**Worked example: which of the crystals that contain palladium has the wanted maximum atomic spin moment**

There are 9 candidates, all of them crystals that contain palladium. We want one with a maximum atomic spin moment of 0.8 μB, accurate to 0.1 μB. The calculations use PBEsol, run in FLEUR. Before these calculations, all structures had been relaxed with PBE.

Earlier calculations give the density of states near the Fermi level of each candidate. The table below lists these values.

| candidate | structure | DOS within 0.2 eV of the Fermi level (states/eV per atom) |
|---|---|---|
| Fe4Pd | R-3m | 0.917 |
| Mn3CoNiPd | P4mm | 0.528 |
| Mn2ZnPd | P4/mmm | 0.626 |
| Ni5Pd3 | I4/mmm | 1.679 |
| MnCoCuPd | Pmm2 | 0.820 |
| MnFeCoPd | P4mm | 1.008 |
| MnPd | R-3m | 0.728 |
| MnPd4 | I4/mmm | 1.178 |
| NiPd | C2/m | 1.588 |

Earlier results give us a guide for crystals that contain palladium. In them, the density of states near the Fermi level and the maximum atomic spin moment mostly move in opposite directions. So a higher density of states near the Fermi level points to a smaller maximum atomic spin moment. The first candidate is Mn2ZnPd. Its maximum atomic spin moment comes out as 3.7 μB. That value is too high. A higher density of states near the Fermi level should help, so we try NiPd (1.588 states/eV per atom). The result is 0.8 μB. That is close enough to 0.8 μB. This crystal is our answer.